## Finding a target effective electron mass among crystals of space group Cm

Finding which of the 13 crystals of space group Cm has an effective electron mass of 0.73 mₑ, within 0.01 mₑ, meant calculating the candidates one after the other, which I did with PBE+D3(BJ) in CP2K 2026.2. The crystal structures themselves had been relaxed beforehand with PBEsol. Earlier calculations give the minimum direct gap for every candidate, and I have collected these in the following table.

| candidate | minimum direct gap (eV) |
|---|---|
| Rb2Ge2I3Br3 | 0.49 |
| In2SiGeO7 | 2.48 |
| AlGaInP3 | 1.69 |
| Cs2Ge2I3Br3 | 0.51 |
| Mg2Al3GaO8 | 3.41 |
| AlGaB2N4 | 4.02 |
| Al2Ga3InN6 | 1.78 |
| AlGaSe3 | 0.94 |
| MgZn2CdO4 | 0.89 |
| Al3GaIn2N6 | 1.63 |
| SiGeSnN4 | 1.26 |
| Al4Ga2Sb3As3 | 0.40 |
| Ga5InN6 | 1.28 |

Among crystals of space group Cm, a larger minimum direct gap has mostly gone with a larger effective electron mass in earlier results, which helped decide which candidate to try.

I started with Al2Ga3InN6, whose effective electron mass came out at 0.20 mₑ. That is too low, so next I took a crystal with a larger minimum direct gap: AlGaB2N4, whose minimum direct gap is 4.02 eV. It gave 0.73 mₑ. That matches 0.73 mₑ, so this crystal is the one the search was after.